**Which of the yttrium-doped crystals has the wanted change in volume per atom**

Which of these 8 yttrium-doped crystals has a change in volume per atom of -0.90 %, within 0.10 %? We find out by calculating one candidate after another with MACE-MPA-0 in MACE 0.3.16.

Here is the distance to the site's neighbours of each candidate, known from earlier calculations:

\begin{tabular}{lrrr}
\hline
candidate & crystal structure & defect & mean distance to neighbours (Å) \\
\hline
ThSi & Pnma & Y-doped, cell of 32 atoms & 3.067 \\
HfNb3C4 & R-3m & Y-doped, cell of 32 atoms & 2.380 \\
Sc2S3 & Fddd & Y-doped, cell of 40 atoms & 2.695 \\
Ba3Hf2SnO9 & P4/mmm & Y-doped, cell of 30 atoms & 2.859 \\
ScSbO4 & Cmmm & Y-doped, cell of 24 atoms & 2.231 \\
MgZn2O3 & Cm & Y-doped, cell of 36 atoms & 2.168 \\
HfSnO4 & Cmmm & Y-doped, cell of 24 atoms & 2.246 \\
CaSc2SnO6 & R3 & Y-doped, cell of 40 atoms & 2.274 \\
\hline
\end{tabular}

For yttrium-doped crystals, earlier results point one way: a larger distance to the site's neighbours mostly comes with a smaller change in volume per atom. The choice of candidate follows this. First candidate: Y-doped HfSnO4. Its change in volume per atom comes out at 3.23 %. Since that is too high, we pick a crystal with a larger distance to the site's neighbours, namely Y-doped Ba3Hf2SnO9 at 2.859 Å. It gives -0.91 %. This crystal meets the condition, and the search ends here.